# Finding the biaxial strain in the (001) plane that gives Al9CuAg2 (P4/mmm) a chosen density

For Al9CuAg2 (P4/mmm), the density depends on the biaxial strain in the (001) plane. The search seeks a density of 4.410 g/cm³, within 0.006 g/cm³. The calculations use GPAW 26.7.0 with PBEsol. Runs can be made at 0, +0.8, +1.6 and +2.4 % only.

The first run, at 0 %, gives 4.541 g/cm³. So far the value was too high. The search moved to +0.8 % because stretching a crystal usually lowers its density. This run gave 4.500 g/cm³. A linear estimate from the last two runs puts the target near +2.56 %. The closest setting is +2.4 %, which gives 4.413 g/cm³. This is within the tolerance, and the search ended.